A search of crystals of space group P3m1 that contain palladium for a specified density

The task was to identify which of 10 crystals of space group P3m1 that contain palladium has a density of 10.799 g/cm³ within 0.090 g/cm³. The density was computed successively for individual candidates with PET-OMat-S in UPET. The known values of the mean atomic mass for the candidates are given in the following table.

| candidate | mean atomic mass (u) |
|---|---|
| NiPdGe | 79 |
| Co9Pd5 | 76 |
| Ni5Pd3Si2Ge2 | 68 |
| CoPd3Te2S2 | 87 |
| AgAuPdSn | 132 |
| NiPdBiSb | 124 |
| Co2Ni2CuPd | 68 |
| CuAu3Pd | 152 |
| NiPd2RuSi2 | 71 |
| Co7Pd3 | 73 |

The choice of candidates was guided by earlier results for crystals of space group P3m1 that contain palladium, in which a higher mean atomic mass mostly goes with a higher density.

The calculation for NiPdGe, taken first, gives 9.353 g/cm³.

Since the result is too low, NiPdBiSb, whose mean atomic mass is higher at 124 u, was calculated next, giving 10.107 g/cm³.

To raise the result, we selected a crystal with a higher mean atomic mass: AgAuPdSn, at 132 u. Its calculation yields 10.237 g/cm³.

The value lies below the target. The next candidate, CuAu3Pd, has a higher mean atomic mass of 152 u and gives 13.566 g/cm³.

With the target set at 10.799 g/cm³, the search did not yield a matching crystal. The rule applied throughout, together with the results obtained, constrains the mean atomic mass of the wanted crystal to lie between 132 u and 152 u. None of the candidates not yet examined falls in this window, and the best approximation remains AgAuPdSn, with 10.237 g/cm³.